Target: an electron affinity of 4.93 eV, within 0.10 eV, among 11 films with (001) faces that contain oxygen. Candidates are run one by one with PBEsol in GPAW. The band gap of each candidate, known from earlier calculations:

```
candidate      crystal structure                    film  band gap (eV)
LaNbO4(001)               I4_1/a                  11.5 Å           3.87
CsReO4(001)             I4_1/amd                  14.7 Å           4.27
AlHO2(001)                  Pa-3                   7.1 Å           4.08
HfTiO4(001)                 P2/c                   7.6 Å           2.31
CsSbO2(001)                 C2/c                   9.4 Å           2.37
Ti3SO5(001)                    –  14 Å, S at the surface           1.95
SrWO4(001)                I4_1/a                   8.9 Å           4.41
Zn2Te3O8(001)               C2/c                  17.3 Å           3.27
TiO2(001)                   Pnma                  18.0 Å           2.67
GeSnO4(001)               P2_1/c                   9.8 Å           0.86
BaO2(001)                 I4/mmm                  16.9 Å           2.07
```

Among films with (001) faces that contain oxygen, a larger band gap has mostly gone with a smaller electron affinity in earlier results, and the choice follows this. The first candidate is BaO2(001). Its electron affinity comes out at 2.33 eV. Below the target. A smaller band gap is tried with GeSnO4(001) (0.86 eV), which gives 6.71 eV. Above the target. A larger band gap is tried with Ti3SO5(001) (1.95 eV), which gives 5.24 eV. After three runs, the search stops without a result. The results so far and the rule behind the search put the band gap of the wanted crystal between 1.95 eV and 2.07 eV. No untried candidate lies in that range. The closest result was Ti3SO5(001), with 5.24 eV.